The aim of this search is to find which of 11 films that contain niobium has a density of states near the Fermi level of 0.479 states/eV per atom, within 0.030 states/eV per atom. The density of states near the Fermi level is calculated with r2SCAN in the unnamed plane-wave code for one candidate at a time.

Earlier calculations give the mean nearest-neighbour distance for each candidate, as shown in the following table.

```
candidate	crystal structure	film	mean nearest-neighbour distance (Å)
NbAl5Ni2(100)	I4/mmm	7.9 Å	2.4669
TaNb2P3(11-20)	P-6m2	10.0 Å	2.4937
TaNb(010)	Cmmm	9.3 Å	2.7716
Ta9Nb2(111)	–	10 Å, Nb at the surface	2.7286
TiNbAlC(11-20)	P-6m2	6.1 Å	2.2202
Ta2NbSi2Ge4(001)	–	13 Å, Ge at the surface	2.6188
Nb3W3S2O10(100)	–	10 Å, S at the surface	2.0333
NbB(001)	Cmcm	9.5 Å	2.0702
Nb2Mo3(100)	C2/m	6.5 Å	2.6229
NbMo(010)	Cmmm	6.9 Å	2.7292
HfTiNbN3(010)	Imm2	4.4 Å	2.1453
```

Earlier results for films that contain niobium indicate that a larger mean nearest-neighbour distance mostly goes together with a higher density of states near the Fermi level. The choice of candidates was based on this.

For TiNbAlC(11-20), the first candidate, the density of states near the Fermi level is 0.605 states/eV per atom.

With the result too high, HfTiNbN3(010) is chosen next for its smaller mean nearest-neighbour distance of 2.1453 Å. It gives 0.462 states/eV per atom.

The result agrees with the target of 0.479 states/eV per atom within the tolerance, and the search among the crystals ends here.